Among 8 films that contain cadmium, the aim was to find one with a surface energy of 0.730 J/m², within 0.020 J/m². Each candidate was calculated separately with SevenNet-0+D3(BJ) in SevenNet. The following table gives the mean nearest-neighbour distance of the candidates, which had been calculated earlier.

```
candidate,crystal structure,film,mean nearest-neighbour distance (Å)
CdTe(10-10),wurtzite,8.1 Å,2.77
ZnCdTeSe(11-20),R3m,6.6 Å,2.52
AlInCdO4(11-20),R3m,5.0 Å,1.96
ZnCdSe2(11-20),P3m1,8.3 Å,2.48
HgCdSe2(11-20),P3m1,6.6 Å,2.62
CdSe(110),zinc blende,6.4 Å,2.62
CdZnS2(11-20),P3m1,7.9 Å,2.35
ZnCdTe2(11-20),P3m1,4.4 Å,2.64
```

Earlier results showed a trend for films that contain cadmium: those with a larger mean nearest-neighbour distance mostly had a lower surface energy. This guided which candidate was tried. The first calculation was for ZnCdTeSe(11-20), and the result was 0.445 J/m². This was too low, so a crystal with a smaller mean nearest-neighbour distance was chosen next: CdZnS2(11-20), whose mean nearest-neighbour distance was 2.35 Å. It gave 0.547 J/m². A linear estimate based on the last two results gave a mean nearest-neighbour distance of about 2.05 Å. The closest remaining candidate, AlInCdO4(11-20) at 1.96 Å, gave 1.131 J/m². After three runs, the search ended without a match. Based on the results so far and the rule that guided the search, the wanted crystal should have had a mean nearest-neighbour distance between 1.96 Å and 2.35 Å, but none of the untried candidates fell in that range. The closest result was that of CdZnS2(11-20), at 0.547 J/m².